Out of 11 crystals that contain gallium, which one has a formation energy of −0.524 eV/atom (within 0.060 eV/atom)? To find out, we calculated the formation energy for the candidates one after the other, using PBEsol in VASP 6.6.1. Earlier calculations give us the volume per atom of each candidate, listed in the following table.

| candidate | structure | volume per atom (Å³) |
|---|---|---|
| YSc8GaN10 | P2/m | 11.373 |
| LiMgGa2 | P2/m | 16.798 |
| GaIn4Sb3P2 | Imm2 | 29.287 |
| Y2Sc4GaInN8 | Pm | 11.913 |
| Ga6InN7 | R3m | 11.924 |
| Sc2Ga2InN5 | Immm | 10.878 |
| Sc5GaInN7 | Cm | 11.166 |
| AlGa3AsP3 | P3m1 | 20.811 |
| Ga6SbAs2P3 | Cm | 22.235 |
| GaIn3As2N2 | P3m1 | 20.011 |
| GaIn3Sb3P | Pm | 30.689 |

Our choice was guided by earlier results for crystals that contain gallium, where those with a larger volume per atom mostly also have a higher formation energy.

We started with Sc2Ga2InN5, which gives −0.810 eV/atom.

Since this is too low, the next candidate should have a larger volume per atom. We chose Ga6InN7 (11.924 Å³) and got −0.497 eV/atom.

So this is the crystal we were looking for.